**Finding the strain along [010] under uniaxial stress that gives Al2Ru (Fddd) a chosen density**

The aim here is to find the strain along [010] under uniaxial stress that gives Al2Ru (Fddd) a density of 6.299 g/cm³, within 0.007 g/cm³. All runs use PET-OMat-S+D3(BJ), in UPET 0.3.1. The available runs are limited to 0, +1.2, +2.4 and +3.6 %.

The first run, at +1.2 %, gives 6.248 g/cm³. The next run uses 0 % and gives 6.295 g/cm³. This choice follows from the last result, which was too low, and from the fact that stretching a crystal usually lowers its density. This meets the target of 6.299 g/cm³ within the tolerance. The search is complete.